## Selection of a crystal by defect formation energy from titanium vacancies

The aim is to find, among 9 titanium vacancies, one with a defect formation energy of 5.14 eV, within 0.10 eV. Candidates are calculated one after the other with PET-MAD-S 1.6 in UPET. Previous calculations provide the following outward shift of the neighbours for the candidates.

| candidate | crystal structure | defect | mean outward shift of neighbours (Å) |
|---|---|---|---|
| Hf2Ti4C3N3 | C2 | Ti vacancy (site 1 of 2), cell of 35 atoms | 0.097 |
| Ti8CN3 | P-4m2 | Ti vacancy (site 3 of 4), cell of 23 atoms | 0.028 |
| HfTi2NbSi8 | Pm | Ti vacancy (site 1 of 2), cell of 23 atoms | -0.084 |
| TiIrO4 | Cmmm | Ti vacancy, cell of 23 atoms | 0.182 |
| Ti2NbAlC2 | P3m1 | Ti vacancy (site 1 of 4), cell of 47 atoms | 0.037 |
| TiTaSi4 | Amm2 | Ti vacancy, cell of 29 atoms | -0.096 |
| Ti2NbAl5 | Pmm2 | Ti vacancy (next to 10 Al and 2 Ti), cell of 31 atoms | -0.027 |
| ZrTiPTe2 | – | Ti vacancy, sheet, cell of 34 atoms | -0.035 |
| TiAlRu2 | Heusler | Ti vacancy, cell of 31 atoms | -0.054 |

The choice of the next candidate follows a trend from earlier results for titanium vacancies: where the outward shift of the neighbours is larger, the defect formation energy is mostly higher as well. The first candidate is the Ti vacancy in TiIrO4. Its defect formation energy comes out as 10.14 eV. This is too high, so the next candidate has a smaller outward shift of the neighbours: the Ti vacancy in Ti2NbAl5, with -0.027 Å. It gives 2.02 eV. Linear estimate from the last two results: an outward shift of the neighbours of about 0.053 Å. The closest remaining candidate is the Ti vacancy in Ti2NbAlC2, at 0.037 Å. Result: 4.83 eV. The result falls short of the target. Next comes the Ti vacancy in Hf2Ti4C3N3, whose outward shift of the neighbours is larger at 0.097 Å. Result: 5.64 eV. Outcome: no crystal found. Taken together, the results and the search rule put the expected outward shift of the neighbours between 0.037 Å and 0.097 Å. None of the candidates not yet computed falls in this interval. Closest value obtained: 4.83 eV, for the Ti vacancy in Ti2NbAlC2.